Problem: at which biaxial strain in the (010) plane does the mean nearest-neighbour distance of Y2Sc3Al3N8 (Cm) reach 2.069 Å, within 0.002 Å? We answer this with calculations using PBE in VASP 6.6.1. Runs are possible only at the settings -2.4, -1.6, -0.8 and 0 %.

A first calculation at -1.6 % yields 2.058 Å. The value so far is too low. We know that stretching a crystal usually moves its atoms apart. This tells us which side to search. The next setting is 0 %, and it gives 2.079 Å. We draw a straight line through the last two results. It meets the target near -0.76 %. We run at -0.8 %, the closest setting, and get 2.069 Å. This is within the tolerance. The search ends here.